Finding the biaxial strain in the (0001) plane that gives Si12Ge3Sn (R3m) a chosen density

The question here is at which biaxial strain in the (0001) plane the density of Si12Ge3Sn (R3m) reaches 3.210 g/cm³, within 0.008 g/cm³. We answer it with PBEsol calculations in VASP. Only the settings -1.5, -0.75, 0, +0.75 and +1.5 % can be computed, and the search is restricted to these values.

The search begins at 0 %, with a result of 3.287 g/cm³. The result so far is too high, and stretching a crystal usually lowers its density. On that basis the search continues with +1.5 %, which returns 3.212 g/cm³. Since this is within the tolerance, we stop here.